# Mean nearest-neighbour distance of SrCaGa2H2F8 (I4/mmm) as a function of biaxial strain in the (100) plane

At which biaxial strain in the (100) plane does the mean nearest-neighbour distance of SrCaGa2H2F8 (I4/mmm) reach 1.934 Å, within 0.002 Å? PBEsol calculations in VASP are used to find out. Runs are available only at -2, -1, 0, +1 and +2 %.

A first calculation at 0 % yields 1.926 Å. The result so far is too low. Since stretching a crystal usually moves its atoms apart, the next run uses +1 %, which gives 1.931 Å. From the last two runs, a straight line places the target at roughly +1.6 %, so the nearest available setting, +2 %, is run next and gives 1.935 Å. The value falls inside the tolerance, and the search ends here.

For reference, the runs are listed below in the order performed.

| strain (%) | mean nearest-neighbour distance (Å) |
|---|---|
| 0 | 1.926 |
| 1 | 1.931 |
| 2 | 1.935 |